This report tracks a search: we vary the shear strain between [100] and [010] for ZrTi3O8 (Cmmm) until its minimum direct gap reaches 2.17 eV within 0.01 eV, calculating with PBE in VASP. We relax the crystal structures with LDA before these calculations. At present the workflow accepts just the settings 0, +1.5, +3 and +4.5 %.

The first result is 2.14 eV, at 0 %.

Because the first run starts at the end of the available range and falls short of the target, the search continues only on the remaining side. Setting +3 % follows and yields 2.18 eV. This lies within the tolerance, and the search closes after two runs.